Which strain along [1-100] under uniaxial stress brings the minimum direct gap of TiHgO3 (R-3c) to 1.437 eV? We accept results within 0.004 eV. Each run is done with VASP 6.6.1 at the PBEsol level. Runs are only possible at -2, -1, 0, +1 and +2 %.

We start at 0 %. The result is 1.408 eV. Too low so far. We do not yet know which way to move, so we test −2 %. This gives 1.437 eV. The result falls within the tolerance. The search is done, with two runs in total.